Elastic constant C11 among crystals of space group I-4m2

Among 12 crystals of space group I-4m2, which has an elastic constant C11 of 66.4 GPa, within 8.0 GPa? We calculate the elastic constant C11 for one candidate after another with MACE-MPA-0 in MACE. Earlier calculations give the following values of mean nearest-neighbour distance for the candidates.

```
candidate   mean nearest-neighbour distance (Å)
YSc2InN4                                  2.260
FeCoNi2                                   2.513
MnNi2Pd                                   2.612
Hg3Te2S                                   2.765
TaSi2BiO8                                 1.754
YTaSiGeO8                                 1.790
TaAlO4                                    1.952
NbAlSiGeO8                                1.750
ZrHfSi2O8                                 1.725
MnMoB2                                    2.007
Al3AsP2                                   2.397
ZrNiPtSi2                                 2.453
```

Among crystals of space group I-4m2, a larger mean nearest-neighbour distance mostly goes with a lower elastic constant C11, according to earlier results. The search uses this rule. The first candidate is NbAlSiGeO8. Its elastic constant C11 comes out as 300.0 GPa. The value exceeds the target, so the choice moves to a larger mean nearest-neighbour distance. MnNi2Pd (2.612 Å) gives 218.3 GPa. This result is too high. A crystal with a larger mean nearest-neighbour distance is tried next. That is Hg3Te2S, with a mean nearest-neighbour distance of 2.765 Å. It gives 64.5 GPa. Since this agrees with the target 66.4 GPa, the crystal sought has been found.